I look for the share of Ge replaced by Si that gives TiVGe2 (Pmm2) a density of states near the Fermi level of 0.671 states/eV per atom, within 0.005 states/eV per atom. Method: PBE, run in CP2K 2026.2. The available settings are 0, 25, 50, 75 and 100 %, and nothing in between.

I begin with 25 % and get 0.743 states/eV per atom. Too high, direction unknown. I try 50 % and get 0.727 states/eV per atom. Right way, too small a step. I try 75 %, which gives 0.690 states/eV per atom. Closer, not there yet. I continue to 100 % and get 0.668 states/eV per atom. This is close enough to 0.671 states/eV per atom. The search ends after four runs. By interpolation, I estimate 0.671 states/eV per atom at about 96.6 %.